Goal: a Fermi velocity of 3.9 ×10⁵ m/s, within 0.1 ×10⁵ m/s. Candidates: 10 crystals of space group Amm2. Method: PBE in FLEUR, one candidate per run.

Each candidate has a known mean atomic mass, as follows:

| candidate | mean atomic mass (u) |
|---|---|
| CoNiB2 | 35 |
| VSi | 40 |
| SrZrGaSb | 93 |
| ZrTiGe2 | 71 |
| Ca2ZnPt | 85 |
| FePdB2 | 46 |
| CoPtB2 | 69 |
| FeNiB2 | 34 |
| FeCoB2 | 34 |
| TaNbSi2 | 83 |

For crystals of space group Amm2, a higher mean atomic mass mostly means a higher Fermi velocity. We use this to choose the next candidate.

For CoNiB2, the first candidate, the Fermi velocity is 3.2 ×10⁵ m/s. The result is below the target. Next: a crystal with a higher mean atomic mass, namely FePdB2 (46 u). Result: 3.6 ×10⁵ m/s. Below the target. Next candidate: CoPtB2, with a higher mean atomic mass of 69 u. Result: 3.8 ×10⁵ m/s. This is the crystal we wanted. It took three runs.